We determine the strain along [1-100] under uniaxial stress at which InSe (R3m) has a band gap of 1.60 eV. The tolerance is 0.01 eV. Calculations use DD-RSH-CAM as implemented in VASP 6.6.1. Before computing these properties, we relaxed each structure with HSE06+D3. Calculations are available only at -3, -2, -1 and 0 %.

We start at -2 %. This gives 1.63 eV. The first value is too high. To learn which way to move, we run at 0 %. This gives 1.50 eV. The target lies between the results at -2 % and 0 %, so the next run is at -1 %, between the two. It gives 1.56 eV. Settings -2 % and -1 % are adjacent, and their results enclose the target of 1.60 eV. Neither is within the tolerance. The search therefore ends without a match. The nearest result is 1.63 eV, obtained with -2 %. Interpolation suggests about -1.6 %.